To find the pressure that gives MgAlGaSe4 (I-4) a mean nearest-neighbour distance of 2.3819 Å (within 0.0020 Å), I ran CP2K with LDA at several settings. Keep in mind that the settings are limited to 0, 1, 2 and 4 GPa.

First I tried 1 GPa. The result was 2.4074 Å.

We are too high at this point. It is known that pressure usually brings the atoms closer together. That points to 4 GPa, which gives 2.3830 Å. So 4 GPa does it, with 2.3830 Å. In total I needed two runs.